**Locating a target density within a set of crystals of four elements**

Among 13 crystals of four elements, we searched for one with a density of 4.762 g/cm³, within 0.100 g/cm³, calculating one candidate at a time with tblite 0.8.0 at the GFN1-xTB level. The mean atomic mass of each candidate, which was already known, is listed in the following table.

```
candidate	structure	mean atomic mass (u)
Ga7SbAs5P	R3m	72.53
Ga5InAs3P3	P3m1	65.09
Al3GaBAs5	R3m	53.61
Al3GaAs2P2	Pm	45.31
AlGa2As2P	P1	57.87
Ga2In2AsN3	Pmm2	60.75
Al2Ga3As2P3	R3m	50.59
Si3Ge2PbC2	Pmm2	57.59
Al2Ga2AsP3	Amm2	45.16
NbWMo2S8	Pmm2	60.43
Ga2In2SbN3	P3m1	66.61
Al2GaIn3P6	P3m1	54.50
Al4Ga4As5P3	Pm	53.40
```

In earlier results for crystals of four elements, crystals with a higher mean atomic mass mostly had a higher density as well, which guides the selection here.

1. The first candidate is Ga2In2SbN3, with a calculated density of 6.732 g/cm³.
2. With the result above the target, we turned to Al2Ga3As2P3, whose mean atomic mass of 50.59 u is lower, and found 3.754 g/cm³.
3. On a linear estimate from the two most recent results, the target corresponds to a mean atomic mass near 56.01 u. The closest remaining candidate is Al2GaIn3P6, at 54.50 u. Its result is 3.766 g/cm³.
4. Being too low, this led us to a candidate with a higher mean atomic mass, namely NbWMo2S8 (60.43 u), for which the calculation gives 5.851 g/cm³.
5. On a linear estimate, the target should be met at a mean atomic mass near 57.33 u. Si3Ge2PbC2, with a mean atomic mass of 57.59 u, is the nearest of the remaining crystals and gives 5.094 g/cm³.

The search therefore concludes without finding a suitable crystal. According to the guiding rule and the values obtained so far, the mean atomic mass of the wanted crystal should lie between 54.50 u and 57.59 u, but every untried candidate lies outside this window. The nearest value, 5.094 g/cm³, was found for Si3Ge2PbC2.